**Selecting a crystal with a target effective hole mass from crystals that contain sulfur**

To identify a crystal with an effective hole mass of 0.25 mₑ (tolerance 0.02 mₑ) among 12 crystals that contain sulfur, TPSS calculations were run in VASP 6.6.1 for one candidate at a time. Before the properties were calculated, each structure had been relaxed at the r2SCAN level. Values of the minimum direct gap from earlier calculations are given for all candidates in the table that follows.

```
candidate   structure  minimum direct gap (eV)
Zn5SeS4          Imm2                      2.0
HfP2S6           Fdd2                      2.5
Ge4SnTe2S3        R3m                      0.6
Mg6Te4SeS          P3                      2.3
MgZnCd2S4          Cm                      1.8
ZnS               R3m                      2.4
Mg5SeS4          Imm2                      3.2
ZnSn3S4          P3m1                      1.4
Cd3TeSeS         Imm2                      0.7
Cd6Te4SeS          P3                      0.6
Zn6Te4SeS          P3                      0.9
Zn3TeSeS         Imm2                      1.3
```

Earlier results for crystals that contain sulfur showed that those with a larger minimum direct gap mostly had a larger effective hole mass. This guided the choice of candidates.

1. The initial candidate, Mg6Te4SeS, gave an effective hole mass of 0.52 mₑ.
2. As the last result was too high, the search moved to a smaller minimum direct gap and took MgZnCd2S4 (1.8 eV), giving 0.45 mₑ.
3. The next candidate, ZnSn3S4, was chosen for its smaller minimum direct gap of 1.4 eV, because the previous value was too high. It gave 0.47 mₑ.
4. For ZnSn3S4, the value moved away from the target in spite of the rule of thumb. Other factors besides the minimum direct gap evidently played a role, and further candidates were calculated. Since the value exceeded the target, the next candidate had a smaller minimum direct gap. This was Zn6Te4SeS (0.9 eV), which gave 0.26 mₑ.

With this result, the crystal that was looked for had been found.